We ask which of 12 films with (010) faces that contain silicon has a density of states near the Fermi level of 1.193 states/eV per atom, within 0.020 states/eV per atom. The density of states near the Fermi level is calculated with PBE in VASP 6.6.1, one candidate at a time. Earlier calculations give the mean nearest-neighbour distance of each candidate, as listed in the following table.

```
candidate,crystal structure,film,mean nearest-neighbour distance (Å)
Ni2SiGe(010),Pmn2_1,10.7 Å,2.33
CoNiSiGe(010),Pmc2_1,17.8 Å,2.29
YbZrSi2(010),Amm2,6.1 Å,2.64
Zr2AlSi(010),–,"8 Å, Al at the surface",2.62
La2CdSi(010),Amm2,9.1 Å,2.91
VW3Si8(010),Immm,7.9 Å,2.53
PtIrSi2(010),Pmc2_1,6.1 Å,2.34
TiTaSi4(010),Amm2,5.3 Å,2.50
CoNiSi2(010),Pmn2_1,5.2 Å,2.28
PdWSi(010),Pnma,7.3 Å,2.41
TiIrSi2(010),Pmc2_1,14.0 Å,2.41
PdPtSi2(010),Pmc2_1,18.3 Å,2.43
```

For films with (010) faces that contain silicon, earlier results indicate that the density of states near the Fermi level is mostly higher where the mean nearest-neighbour distance is larger. This relation helps in choosing which candidate to try.

A first calculation on Zr2AlSi(010) yields 0.838 states/eV per atom. That falls short of the target, which points to a larger mean nearest-neighbour distance. The next candidate is La2CdSi(010) (2.91 Å), and it yields 1.186 states/eV per atom. This crystal is therefore the one being looked for, and the search stops.